Searching crystals of three elements for a wanted minimum optical phonon frequency

Here we search 10 crystals of three elements for one whose minimum optical phonon frequency comes to 80 cm⁻¹ within 4 cm⁻¹. Calculations with PBE in SIESTA 5.4.2 are run for one candidate at a time. The table below lists the bulk modulus for each candidate, taken from earlier calculations.

| candidate | bulk modulus (GPa) |
|---|---|
| B2PN (R3m) | 206.8 |
| Ga2AsP (P-4m2) | 70.0 |
| FeAgAs (P4/nmm) | 114.7 |
| ScGaO3 (R32) | 180.5 |
| TiNbRu2 (Heusler) | 227.7 |
| MgHgS2 (P4/mmm) | 71.5 |
| K2MgO2 (Immm) | 40.7 |
| YAlAu (half-Heusler) | 79.7 |
| YIn2N3 (P-3m1) | 149.5 |
| Mg2AsH (P4/mmm) | 58.2 |

Earlier results for crystals of three elements show that those with a higher bulk modulus mostly have a higher minimum optical phonon frequency. We used this to guide our choice of candidates.

We begin the search with Mg2AsH and obtain a minimum optical phonon frequency of 106 cm⁻¹. The result is above the target. Following the rule of thumb, we turn to a lower bulk modulus and try K2MgO2 (40.7 GPa), which gives 81 cm⁻¹. That matches the target of 80 cm⁻¹, and so this crystal is the one sought. The search took two runs in total.